Search among crystals that contain lanthanum for a given minimum direct gap

Among 11 crystals that contain lanthanum, which one reaches a minimum direct gap of 1.11 eV within 0.10 eV? optB88-vdW calculations in SIESTA 5.4.2 test one candidate at a time.

The following table lists the volume per atom for every candidate, taken from earlier calculations.

```
candidate   structure  volume per atom (Å³)
LaNbO4           C2/c                  14.1
KLaZr2O6       P4/mmm                  14.3
LaSCl          P4/nmm                  24.2
LaAlO3         I4/mcm                  11.2
LaYO3            P3m1                  15.2
LaSF           P4/nmm                  19.3
LaScAl2O6       P-3m1                  12.2
LaSBr          P4/nmm                  26.5
K2Sr3La2O7       Immm                  18.6
LaTaO4           Cmmm                  15.0
LaAlO3           R-3c                  11.2
```

The search is guided by a trend seen in earlier results for crystals that contain lanthanum: where the volume per atom is larger, the minimum direct gap is mostly smaller.

For the first candidate, LaScAl2O6, the minimum direct gap comes out as 3.90 eV.

The result is too high. A crystal with a larger volume per atom follows, LaSCl at 24.2 Å³, and gives 1.09 eV.

This is the crystal that was looked for, and the search stops here.